The aim is to find, among 12 crystals of space group P2_1/m that contain oxygen, one with a density of 3.584 g/cm³ to within 0.100 g/cm³. Each candidate was calculated in turn with PET-MAD-S 1.6 in UPET.

The candidates with their known mean atomic mass:

<table>
<tr><th>candidate</th><th>mean atomic mass (u)</th></tr>
<tr><td>K2BiPCO7</td><td>36.85</td></tr>
<tr><td>WMoO6</td><td>46.97</td></tr>
<tr><td>Zr2N2O</td><td>45.29</td></tr>
<tr><td>KBrO3</td><td>33.40</td></tr>
<tr><td>TaVO5</td><td>44.56</td></tr>
<tr><td>LaBO3</td><td>39.54</td></tr>
<tr><td>TiSnO3</td><td>42.91</td></tr>
<tr><td>KIO3</td><td>42.80</td></tr>
<tr><td>SrTiO3</td><td>36.70</td></tr>
<tr><td>CsPH2O4</td><td>28.74</td></tr>
<tr><td>Rb2AgPO4</td><td>46.72</td></tr>
<tr><td>PbSeO3</td><td>66.83</td></tr>
</table>

Earlier results for crystals of space group P2_1/m that contain oxygen suggest that the density is mostly higher where the mean atomic mass is higher, and the search uses this as a guide. First up is Zr2N2O: its density comes out at 5.883 g/cm³. The result is above the target, so we moved to CsPH2O4, whose mean atomic mass is lower at 28.74 u. It gives 3.285 g/cm³. A linear estimate from the last two points suggests a mean atomic mass near 30.64 u. The closest remaining candidate is KBrO3, at 33.40 u, giving 3.016 g/cm³. With KBrO3 the result drifted away from the target, against expectation from the mean atomic mass. So the mean atomic mass is not all that counts, and we went on. Since the value falls short, we chose K2BiPCO7, with a higher mean atomic mass of 36.85 u, and obtained 3.568 g/cm³. This is the crystal sought, so the search ends here.